This section identifies a crystal among 15 crystals that contain titanium whose formation energy equals -0.264 eV/atom within 0.060 eV/atom. Each candidate is calculated in turn with PET-OMat-S in UPET. The following table collects the mean nearest-neighbour distance of each candidate as obtained in earlier calculations.

```
candidate,structure,mean nearest-neighbour distance (Å)
TiTaSiGe,Pm,2.548
Ti2AlN3,C2/m,2.048
TiPd,P4/nmm,2.627
Ti4Al2BiSb,Pmmm,2.824
TiCoPd3Si10,R3m,2.436
HfTiTaNbN4,P2/m,2.199
CaTiBePb2,P4/nmm,2.797
HfTiVN3,P-3m1,2.144
MgTi,CsCl type,2.903
TiV2C,Cmcm,2.219
HfTi2W3N6,P3m1,2.179
Ti2AlCo,R3m,2.586
TiAg2Au,P4/mmm,2.846
TiC,P6_3/mmc,2.089
Ti3CrAlN5,Cm,2.030
```

The choice follows a trend from earlier results: among crystals that contain titanium, a larger mean nearest-neighbour distance mostly comes with a higher formation energy. For TiC, the first candidate, the calculation gives -0.631 eV/atom. This is too low, so we turn to a crystal with a larger mean nearest-neighbour distance: TiV2C, with a mean nearest-neighbour distance of 2.219 Å, gives -0.400 eV/atom. A larger mean nearest-neighbour distance should raise the result, so we calculate TiCoPd3Si10, with 2.436 Å, and find -0.278 eV/atom. The crystal thus meets the target of -0.264 eV/atom, and no further candidate is needed.